Here the search runs over crystals, not settings: 12 sheets that contain selenium, each calculated in turn with LDA in GPAW, until one has an electron affinity of 4.8 eV within 0.1 eV.

Earlier calculations give the band gap of each candidate:

```
candidate                         form  band gap (eV)
WMo3Se2S6                 single layer          1.793
WTeSe                         4 layers          0.606
GaSe           turned 180°, Se over Se          1.759
Bi2Te2Se       turned 180°, Te over Te          0.560
Hf3Se5S                   single layer          0.390
Bi3SbSe6                  single layer          0.631
HfSe2                         4 layers          0.147
AlSe                          2 layers          1.555
PtSe2                     single layer          1.335
HfNb2MoSe4S4              single layer          0.190
Ge4Se3S                   single layer          0.894
Pt2SnTe2Se2S2             single layer          1.275
```

We can use a trend from earlier results: in sheets that contain selenium, a larger band gap usually comes with a smaller electron affinity.

The first candidate is HfNb2MoSe4S4, with an electron affinity of 5.9 eV. The result is above the target, so we move to a larger band gap. The crystal Ge4Se3S, at 0.894 eV, gives 3.6 eV. Fitting a straight line to the last two points suggests a band gap of about 0.527 eV. The candidate closest to that is Bi2Te2Se (0.560 eV): 4.8 eV. This crystal meets the target within the tolerance, and the search ends after three runs.